Here we look for a strain along [0001] under uniaxial stress that brings the band gap of Ga3InN4 (P3m1) to 0.48 eV. The tolerance is 0.01 eV. The runs use PBE in VASP 6.6.1. Only a fixed set of settings can be run: -2.4, -1.6, -0.8 and 0 %.

We start at 0 %. The result is 0.40 eV. Since the first setting was at the end of the list and gave a value that is too low, the remaining settings all lie on one side. We take -0.8 %. The result is 0.46 eV. Right direction, not far enough. We continue to -1.6 % and get 0.51 eV. Neither -1.6 % nor -0.8 % gives a result within the tolerance. These two settings sit next to each other, and 0.48 eV lies between what they give. So there is no setting left to try. The nearest result comes from -0.8 %: 0.46 eV. Joining the two results with a straight line gives about -1.12 % for the target.